At which biaxial strain in the (0001) plane does the in-plane stress of Al4TeSe2S (P3m1) reach -1.83 GPa, within 0.20 GPa? This is answered with PBE+D2 calculations in Quantum ESPRESSO 7.5. The accessible settings are limited to -1.5, -0.75, +0.75 and +1.5 %, and no intermediate values can be run.

A first run at -0.75 % yields -0.89 GPa.
It is known that more stretching needs more tensile stress. With the current value too high, the search moves to -1.5 %, and the run returns -1.84 GPa.
This meets the target of -1.83 GPa within the tolerance, and no further runs are needed after two runs.